At which biaxial strain in the (10-10) plane does the band gap of BaPb2C2O6F2 (R-3m) come to 4.06 eV, within 0.01 eV? Calculations with rev-vdW-DF2, carried out in CP2K 2026.2, are used to answer this. Runs are possible at -2.25, -1.5, -0.75 and 0 %, and at no intermediate or other setting.

Starting at 0 %, the calculation gives 4.17 eV. The first run, at the extreme setting, gave a value that was too high, which leaves only one direction open. The run at -0.75 % comes next and yields 4.14 eV. A linear estimate from the last two results places the target at about -2.75 %. The closest setting available, -2.25 %, gives 4.06 eV. This result is acceptable within the tolerance, which ends the search.

All of the runs discussed above appear in the following table, in chronological order.

| strain (%) | band gap (eV) |
|---|---|
| 0 | 4.17 |
| -0.75 | 4.14 |
| -2.25 | 4.06 |